At what strain along [010] under uniaxial stress does the minimum direct gap of MgCd2SnO4 (Amm2) reach 0.62 eV, to within 0.01 eV? This is answered with a series of PBE+D3(BJ) calculations in CP2K. These calculations start from structures that had already been relaxed with r2SCAN+D3(BJ). Calculations can be carried out only at -2, -1, 0, +1 and +2 %, so any answer is restricted to these settings.

A first calculation at +2 % returns 0.75 eV. The first run used a setting at the end of the available range, and its result was too high. Only settings on one side therefore remain, and the next to try is 0 %, which gives 0.68 eV. Drawing a straight line through the two most recent points suggests about −1.7 %. The closest setting that can be used is −2 %, yielding 0.62 eV. The result is close enough to 0.62 eV, and the search stops here after three runs.